This search covers 15 crystals of four elements. The target is a minimum direct gap of 1.527 eV, with a tolerance of 0.100 eV, and I calculate the candidates singly with PBE in GPAW. For each candidate, the volume per atom from earlier calculations is listed below.

```
candidate	volume per atom (Å³)
Rb2SrPbBr6 (P2_1/c)	39.95
SrAl2SnO6 (Imm2)	10.85
Zn2HgTe2Se (I-4m2)	29.54
Ge6SnTe6Se (Cm)	28.04
Al4Sb2AsP (P3m1)	25.96
LaAl2BiO6 (R32)	11.18
CuAuHgI4 (P222)	37.53
ZrCdB2O6 (R-3)	11.26
Sc2CoIrO6 (C2/m)	10.60
Y4AsClO4 (P2/m)	17.34
Cs2Na2PBr (P4mm)	36.86
HfTiSi2O8 (I-4m2)	10.62
Al3SbAsP (Imm2)	24.63
MgZnIn4O8 (F-43m)	13.17
Zr2HfTiS8 (I-42m)	20.52
```

I used a trend from earlier results for crystals of four elements. Those with a larger volume per atom mostly have a smaller minimum direct gap.

The first calculation, for HfTiSi2O8, gives 2.622 eV. The value is above the target. I therefore chose Zr2HfTiS8, with its larger volume per atom of 20.52 Å³, and got 0.738 eV. From a linear estimate over the last two runs, the volume per atom should be about 16.37 Å³. The closest remaining candidate is Y4AsClO4 at 17.34 Å³, which gives 1.243 eV. Drawing a straight line through the two latest results suggests a volume per atom of roughly 15.55 Å³. The closest remaining crystal is MgZnIn4O8, at 13.17 Å³, which yields 1.529 eV. I therefore ended the search here, since this is the crystal I set out to find.